The question is this. At which biaxial strain in the (0001) plane does the in-plane stress of Ti2Si3C5 (R3m) reach 9.2 GPa, within 1.0 GPa? We answer it with calculations using PET-OMat-S in UPET. Not every setting can be computed. The runs are limited to -2.4, -1.2, +1.2 and +2.4 %.

The first run, at -2.4 %, gives -10.9 GPa.

Here the result is too low. Since more stretching needs more tensile stress, we can tell where to look rather than guess. The next run uses -1.2 %, and it yields -5.2 GPa.

The change helped, yet the target is still ahead. The next run, at +2.4 %, yields 8.8 GPa.

That is close enough to 9.2 GPa, and we can stop here.